Here the task is to pick, out of 12 crystals that contain selenium, one whose minimum direct gap is 0.515 eV, within 0.070 eV. Each candidate is run separately with HSE06@PBE in GPAW. Before these runs, all structures were relaxed with PBE+D3(BJ).

The mean atomic mass is already known for every candidate, as listed below.

\begin{tabular}{lrr}
\hline
candidate & structure & mean atomic mass (u) \\
\hline
Bi2Sb2Te5Se & Cm & 137.85 \\
W2TeSe3 & Pmn2\_1 & 122.03 \\
WMoSe3S & Cm & 91.46 \\
Ga6TeSe3S2 & Cm & 70.58 \\
WSeS & Pm & 98.29 \\
Al4TeSe2S & P3 & 53.19 \\
W2TeSe3 & C2/m & 122.03 \\
SrSbSe3 & R-3 & 89.26 \\
Mo2TeSe3 & Pmc2\_1 & 92.74 \\
W2Mo2SeS7 & Pm & 71.91 \\
GaIn5Te2Se4 & Cm & 101.24 \\
SnTeSeO8 & P3m1 & 41.21 \\
\hline
\end{tabular}

The choice is guided by a trend seen in earlier results for crystals that contain selenium: a higher mean atomic mass mostly goes with a smaller minimum direct gap.

Starting with Al4TeSe2S, the result is 1.845 eV. Since the result is above the target, I picked GaIn5Te2Se4, with a higher mean atomic mass of 101.24 u, and got 0.552 eV. This crystal matches 0.515 eV within tolerance, which ends the search.